For HfC (rock salt), we search for the share of C replaced by N that brings the mean nearest-neighbour distance to 2.3138 Å. A result within 0.0030 Å counts as a match. The method is PBE, and the program is SIESTA. The runs are limited to 0, 25, 50, 75 and 100 %.

We start at 0 %. The result is 2.3264 Å. The search started at one end of the range, and the result was too high. That leaves only the settings on one side. I chose 25 % for the next run. The result was 2.3145 Å. This is within the tolerance of the target, so the search ends.